The question considered here is which biaxial strain in the (0001) plane gives VWSe2S2 (P3m1) a density of 6.630 g/cm³, to within 0.020 g/cm³. It is answered with PBE+D3(BJ) calculations carried out in VASP. The set of settings at which calculations were possible is limited to 0, +1, +2 and +3 %.

Calculated at 0 %, the value is 6.956 g/cm³. The search has so far produced a value that is too high. As stretching a crystal usually lowers its density, the next run is made at +1 %, which returns 6.843 g/cm³. The last two results, joined by a straight line, indicate a setting of about +2.9 %. The next run uses the closest available value, +3 %, and gives 6.629 g/cm³. Since this agrees with the target of 6.630 g/cm³ to within the tolerance, the search concludes after three runs.